We look for the biaxial strain in the (001) plane at which the density of Ba2ScNbO6 (P4/mmm) reaches 5.701 g/cm³, within 0.020 g/cm³, using PBEsol in VASP. We can run at 0, +1.5, +3 and +4.5 % only.

At 0 %, the first result is 6.075 g/cm³. Next comes +1.5 %, chosen because stretching a crystal usually lowers its density and the value so far is too high. This run gives 5.949 g/cm³.

From a straight line through the two latest results, the target should lie near +4.5 %. The closest setting, +4.5 %, gives 5.699 g/cm³. That is close enough to the target of 5.701 g/cm³, and the search stops here.